Finding the pressure that gives Zr3TiO8 (Amm2) a target density

The task is to find the pressure at which Zr3TiO8 (Amm2) has a density of 6.016 g/cm³, to within 0.020 g/cm³. The calculations use PBEsol in Quantum ESPRESSO 7.5. Only 0, 4, 8 and 12 GPa can be chosen as settings for a run.

Our first calculation is at 4 GPa. It gives 5.895 g/cm³.

So far the result is too low. We know that pressure raises the density, and this tells us which side to move to. The next setting is 8 GPa, and it gives 6.008 g/cm³. This matches the target of 6.016 g/cm³ within the tolerance, so the search stops after two runs.